Among 11 crystals that contain titanium, a crystal with an effective hole mass of 1.16 mₑ within 0.06 mₑ is sought. The candidates are calculated one after another with r2SCAN in the unnamed plane-wave code. Earlier calculations provide the band gap for each candidate, as summarized below.

| candidate | band gap (eV) |
|---|---|
| TiCoSb (half-Heusler) | 1.201 |
| ZrHf2TiO8 (R3m) | 2.325 |
| Ti2AlNi2P (R3m) | 0.519 |
| BaSrZrTiO6 (F-43m) | 2.859 |
| Sr6TiO8 (Fm-3m) | 3.730 |
| BaTiAl2O6 (P4/mmm) | 0.594 |
| TiSi2GeO8 (C2) | 4.961 |
| HfTi3O8 (Immm) | 2.378 |
| TiSiO4 (P-3m1) | 3.765 |
| TiZnN2 (P3m1) | 1.347 |
| SrCaTi2O6 (Cmmm) | 2.299 |

For crystals that contain titanium, it is known from earlier results that the effective hole mass is mostly larger where the band gap is larger. This relation served as a guide in the search.

1. For Sr6TiO8, the first crystal calculated, the effective hole mass comes out as 1.36 mₑ.
2. To lower the result, a crystal with a smaller band gap is selected: BaSrZrTiO6 (2.859 eV). Its calculation yields 1.24 mₑ.
3. Linear estimation based on the previous two results points to a band gap of about 2.278 eV. Accordingly, SrCaTi2O6, with 2.299 eV, is calculated next, giving 1.15 mₑ.

This crystal meets the target within the tolerance and is thus the one being looked for.